Debye temperature across crystals that contain tin: locating a match

Which of 14 crystals that contain tin has a Debye temperature of 212.71 K, within 20.00 K? Candidates are calculated one by one with MACE-MPA-0 in MACE. Below, the mean nearest-neighbour distance of each candidate, taken from earlier calculations.

| candidate | mean nearest-neighbour distance (Å) |
|---|---|
| BaSnSO2 (P4/mmm) | 2.396 |
| SnO2 (I4_1/amd) | 2.078 |
| Ag3Au3Sn2 (P-6m2) | 2.985 |
| SnSiO4 (P2_12_12) | 1.840 |
| Zr5SnN8 (R-3m) | 2.139 |
| Ti2Sn3O10 (Cmmm) | 2.002 |
| Si7Ge8Sn (Cm) | 2.423 |
| CuAuSn6Bi2 (C2) | 2.842 |
| CdSiGeSnO7 (P1) | 1.774 |
| Si3Sn5 (P-43m) | 2.646 |
| CoNiSn8 (C222) | 2.701 |
| Zn2Cd2GeSnO8 (Pmm2) | 2.019 |
| SiGe2SnO8 (P1) | 1.727 |
| NbGe2Sn (P-4m2) | 2.592 |

The choice rests on earlier results for crystals that contain tin. There, the Debye temperature is mostly lower where the mean nearest-neighbour distance is larger. Starting with Ti2Sn3O10 gives 576.86 K. The last result is above the target, so the search moves to a larger mean nearest-neighbour distance. CuAuSn6Bi2, with 2.842 Å, gives 106.21 K. The last two points suggest, on a straight line, a mean nearest-neighbour distance of about 2.652 Å. With 2.646 Å, Si3Sn5 is the closest remaining choice, giving 220.29 K. The search ends with Si3Sn5, at 220.29 K, after three runs.